A target substitution energy among lead-doped crystals

The task is to pick, from 10 lead-doped crystals, one with a substitution energy of 6.93 eV, allowing 0.20 eV either way. The substitution energy of each candidate is calculated with PBEsol in VASP 6.6.1, one at a time. Earlier calculations already give the distance to the site's neighbours of each candidate, as listed in the following table.

| candidate | crystal structure | defect | mean distance to neighbours (Å) |
|---|---|---|---|
| GaIn3P4 | Amm2 | Pb-doped, −0.75% biaxial strain in the (001) plane, cell of 32 atoms | 2.694 |
| Ni3Sn | P6_3/mmc | Pb-doped, cell of 24 atoms | 2.656 |
| Zr2Hf2C3N | R-3m | Pb-doped, cell of 32 atoms | 2.438 |
| Na3ClO | Pm-3m | Pb-doped, cell of 40 atoms | 2.359 |
| LaCuSeO | P4/nmm | Pb-doped, cell of 32 atoms | 2.415 |
| GaCuSn2O6 | R3 | Pb-doped, cell of 40 atoms | 2.405 |
| Al2Ga3InP6 | Pmm2 | Pb-doped, cell of 24 atoms | 2.653 |
| AlGa3Sb2As2 | P-4m2 | Pb-doped, cell of 32 atoms | 2.875 |
| Al2In2PN3 | Pmm2 | Pb-doped, cell of 32 atoms | 2.512 |
| MgNi2Sb | Heusler | Pb-doped, cell of 32 atoms | 2.729 |

Earlier results for lead-doped crystals show that those with a larger distance to the site's neighbours mostly have a lower substitution energy. We used this to guide our choice of candidates.

We begin the search with Pb-doped AlGa3Sb2As2 and obtain a substitution energy of 1.23 eV. Since we are below the target, we look for a smaller distance to the site's neighbours. For Pb-doped Zr2Hf2C3N it is 2.438 Å, and the result is 7.60 eV. From a linear estimate based on the last two results, a distance to the site's neighbours of about 2.484 Å should reach the target. The best match left is Pb-doped Al2In2PN3, at 2.512 Å, which gives 3.01 eV. After three runs, the search ends without a match. The results so far and the rule that guided the search indicate that the crystal we want should have a distance to the site's neighbours between 2.438 Å and 2.512 Å. None of the candidates left untried falls in that range, however. The closest result came from Pb-doped Zr2Hf2C3N, at 7.60 eV.